### A crystal with a wanted ionisation energy among films that contain aluminium

We are given 13 films that contain aluminium and need one with an ionisation energy of 6.961 eV, to within 0.060 eV. Candidates are calculated one by one using PBE0@PBE in GPAW. All geometries come from an earlier relaxation with PBEsol.

Before starting, we collect the band gap of each candidate from earlier calculations in a table.

| candidate | crystal structure | film | band gap (eV) |
|---|---|---|---|
| AlIn2SbP2(010) | Imm2 | 8.5 Å | 1.863 |
| AlGa2AsP2(11-20) | P3m1 | 9.8 Å | 2.149 |
| LiAlO2(11-20) | R-3m | 9.8 Å | 5.912 |
| AlAs(11-20) | wurtzite | 12.0 Å | 2.869 |
| AlGaSbAs(11-20) | R3m | 8.3 Å | 1.987 |
| AlIn2Sb3(11-20) | P3m1 | 4.5 Å | 2.409 |
| Al6Sb3AsP2(010) | Cm | 18.6 Å | 1.584 |
| AlN(10-10) | wurtzite | 8.1 Å | 4.550 |
| Al3GaP4(010) | Cm | 5.8 Å | 2.600 |
| Al2GaP2N(100) | Imm2 | 7.2 Å | 2.240 |
| AlSb(10-10) | wurtzite | 7.5 Å | 2.353 |
| Al2GaIn3N6(010) | Cm | 10.0 Å | 2.475 |
| Li4TaAlO6(010) | Amm2 | 5.2 Å | 5.886 |

For films that contain aluminium, a larger band gap mostly goes with a higher ionisation energy, as earlier results show. We use this to choose. Starting with LiAlO2(11-20), the calculation gives an ionisation energy of 7.488 eV. To bring the result down, the search picks a crystal with a smaller band gap: AlN(10-10) (4.550 eV). It gives 6.956 eV. Here we have found the crystal in question, and no further run is needed.